**Which of the films that contain zirconium has the wanted minimum direct gap**

Which of these 12 films that contain zirconium has a minimum direct gap of 4.16 eV, within 0.10 eV? I answered this with PBEsol calculations in the unnamed plane-wave code, one candidate after another.

For reference, here is the mean nearest-neighbour distance of every candidate from earlier calculations.

| candidate | crystal structure | film | mean nearest-neighbour distance (Å) |
|---|---|---|---|
| ZrSiC2(10-10) | P6_3mc | 8.6 Å | 1.92 |
| Zr5Se2O8(101) | – | 15 Å, Se at the surface | 2.18 |
| ZrSiO4(001) | I4_1/a | 10.5 Å | 1.73 |
| ZrGe2O6(10-11) | – | 12 Å, O at the surface | 1.88 |
| Zr5Ti5Se2O18(100) | – | 10 Å, Se at the surface | 1.96 |
| ZrGeO4(010) | Cmmm | 6.7 Å | 1.91 |
| ZrSe2(100) | P2_1/c | 19.2 Å | 2.61 |
| ZrInAgTe3(010) | P2_1/m | 8.2 Å | 2.80 |
| Zr5Si5S4O16(001) | – | 13 Å, S at the surface | 1.80 |
| Sr2ZrHfO6(100) | I4/m | 11.5 Å | 2.11 |
| ZrHf3O8(100) | Cmmm | 6.8 Å | 1.99 |
| ZrSeO(001) | P2_13 | 5.8 Å | 2.15 |

For films that contain zirconium, earlier results suggest that the minimum direct gap is mostly smaller when the mean nearest-neighbour distance is larger. I pick the next candidate with this in mind.

My first calculation is for ZrSiC2(10-10). The result is 0.46 eV. Too low, so I move to a smaller mean nearest-neighbour distance and pick ZrSiO4(001) (1.73 Å). The result is 4.20 eV. This is the crystal I was looking for.